## Matching a wanted elastic constant C33 across crystals of three elements

Among 11 crystals of three elements, one with an elastic constant C33 of 121.65 GPa within 10.00 GPa is sought. PET-OMat-S+D3(BJ) calculations in UPET 0.3.1, one candidate at a time. Earlier calculations give the mean nearest-neighbour distance of each candidate:

```
candidate         mean nearest-neighbour distance (Å)
Al3Ga5Te8 (P3m1)                                 2.58
Mg2AsCl (R3m)                                    2.53
Y2InN3 (P-3m1)                                   2.39
ZnSnSe2 (R3m)                                    2.56
Zn5Te3S2 (R3m)                                   2.45
NaLi5Bi2 (P3m1)                                  2.77
InAgCl4 (R-3m)                                   2.48
CdZnS2 (P3m1)                                    2.38
CdPbI4 (P3m1)                                    3.12
Cd6TeS5 (P31m)                                   2.56
Hf2CN4 (P-3m1)                                   1.72
```

In earlier results for crystals of three elements, mean nearest-neighbour distances and elastic constants C33 mostly move in opposite directions: a larger mean nearest-neighbour distance usually means a lower elastic constant C33. This guides the choice.

1. First candidate: InAgCl4, 43.44 GPa.
2. Since the target is undershot, the next candidate is CdZnS2, whose mean nearest-neighbour distance is smaller at 2.38 Å, and it returns 122.61 GPa.

This crystal is the one looked for, and the search ends here.